### Finding the pressure that gives TiIr3 (Cu3Au type) the wanted change in volume per atom

The question here is what pressure brings the change in volume per atom of TiIr3 (Cu3Au type) to −1.29 %, to within 0.10 %. Calculations with PET-OMat-S in UPET 0.3.1 answer it. The runs are limited to the following settings: 2, 4, 6 and 8 GPa.

Run 1 at 6 GPa comes out at −1.94 %.

That's too low, and one run doesn't show which way to go, so the next is at 8 GPa. It gives −2.57 %.

Drawing a straight line through the last two results puts the target near 3.9 GPa. I ran the nearest setting, 4 GPa, and got −1.30 %.

Close enough to the target of −1.29 %. Done after three runs.